Search for a target minimum direct gap among crystals that contain arsenic

For 10 crystals that contain arsenic, the question is which one reaches a minimum direct gap of 3.01 eV within 0.06 eV. One candidate after another is calculated with DD-r2SCANH, using VASP. For the relaxation of the structures, which was done first, r2SCAN was used. For all candidates, the mean atomic mass is known already, as listed here.

```
candidate      structure  mean atomic mass (u)
Al2InAs3           I-4m2                    66
AlGa4As2P3           R3m                    55
BAs          zinc blende                    43
BaMg2AsP            P3m1                    58
AlAs         zinc blende                    51
SrMg2AsP            P3m1                    48
NaBeAs          P6_3/mmc                    36
CaMg2AsP            P3m1                    39
AlGaInAs3           Imm2                    73
LiZnAs      half-Heusler                    49
```

Earlier results for crystals that contain arsenic show that those with a higher mean atomic mass mostly have a smaller minimum direct gap, and this guides the choice. Calculation begins with AlGa4As2P3, which gives 2.17 eV. The value is below the target. Moving to a lower mean atomic mass, the search turns to BAs (43 u), which gives 3.99 eV. The last two results, on a straight line, point to a mean atomic mass near 49 u. Among the candidates not yet calculated, LiZnAs (49 u) lies nearest and gives 1.61 eV. According to a linear estimate from the last two results, the target corresponds to a mean atomic mass of about 45 u. The nearest remaining candidate is SrMg2AsP, at 48 u, which yields 3.03 eV. With this value inside the tolerance, the search is complete after four runs.